The objective was a band gap of 0.33 eV (tolerance 0.01 eV) for GeSnTeSe (R3m), adjusted through the shear strain between [0001] and [1-100]. Runs were done in VASP with PBE. Only the settings 0, +1.12, +2.25 and +3.38 % were available for runs.

A first calculation at +1.12 % returned 0.38 eV. This was too high. With only one run, the direction was not yet known, so a second run was made at 0 %. It gave 0.43 eV. By linear estimate from the two latest runs, the target lay near +2.2 %. The next run used +2.25 % and gave 0.33 eV. This was within the tolerance, and the search ended after three runs.